The ionisation energy of MoSe2 (P6_3/mmc) is to be brought to 5.307 eV, within 0.020 eV, by choosing the number of layers. The calculations use GPAW with LDA. Relaxation of the crystal structures had been done with PBE+D3(BJ) before the present calculations. Calculations can be done at 1, 2, 3 and 4 layers and at no other setting.

At 4 layers, the first run gives 5.195 eV.

A value that is too low at the outermost setting leaves a single direction open. The search therefore continues with 3 layers and obtains 5.225 eV.

The direction was right, but the step was too short. A run further on, at 2 layers, gives 5.306 eV.

This is within the tolerance, and the search ends.